Which biaxial strain in the (10-10) plane brings the in-plane stress of Mg2Ni (P6_222) to 2.100 GPa? We accept results within 0.300 GPa. Each run is done with UPET 0.3.1 at the PET-OMAD-S level. The list of possible settings is fixed: -2.4, -1.2, +1.2 and +2.4 %. Runs at other settings are not possible.

The first run, at −2.4 %, gives −3.460 GPa.

The last result is too low. The relevant physics is that more stretching needs more tensile stress. +1.2 % lies on the side this suggests. Its result is 1.465 GPa.

The direction was right, but the step was too small. The next run is at +2.4 %, and it gives 2.804 GPa.

The search ends without a match. The target, 2.100 GPa, falls between the results for the neighbouring settings +1.2 % and +2.4 %. Both miss it by more than the tolerance. +1.2 % comes closest, at 1.465 GPa. Interpolating linearly gives about +1.8 %.